This memo tracks a search over 12 crystals that contain ruthenium. Target maximum zone-centre phonon frequency without LO shift: 234.74 cm⁻¹, within 10.00 cm⁻¹. Runs use PET-OMat-S in UPET, one crystal at a time.

From earlier calculations, the mean nearest-neighbour distance of every candidate is known. It is listed below.

```
candidate   structure  mean nearest-neighbour distance (Å)
Na2CoRuO4        C2/m                                 2.12
IrRu3Si4           Pm                                 2.44
IrRuWMo          Pmmm                                 2.76
NiRuWMo          Pmm2                                 2.67
NiRu           P4/mmm                                 2.59
Al3CoCuRu        Amm2                                 2.52
RuMoSi3Ge        P4mm                                 2.54
HfRuWN3          I4mm                                 2.07
TiTaCo3Ru3       P4mm                                 2.59
NiCu3Ru          I4mm                                 2.52
Al4NiRu          R-3m                                 2.48
MnCo2Ni4Ru      P-4m2                                 2.52
```

Earlier results on crystals that contain ruthenium are used here. In that group, the maximum zone-centre phonon frequency without LO shift is mostly lower where the mean nearest-neighbour distance is larger.

First candidate: HfRuWN3. Its maximum zone-centre phonon frequency without LO shift is 746.79 cm⁻¹. Too high. Next is a crystal with a larger mean nearest-neighbour distance: IrRuWMo, at 2.76 Å. It gives 192.13 cm⁻¹. The last two results, on a straight line, point to a mean nearest-neighbour distance of about 2.71 Å. NiRuWMo (2.67 Å) is nearest and gives 221.86 cm⁻¹. Too low. Next is a crystal with a smaller mean nearest-neighbour distance: NiRu, at 2.59 Å. It gives 230.86 cm⁻¹. This crystal fits the target 234.74 cm⁻¹. The search ends here, after four runs.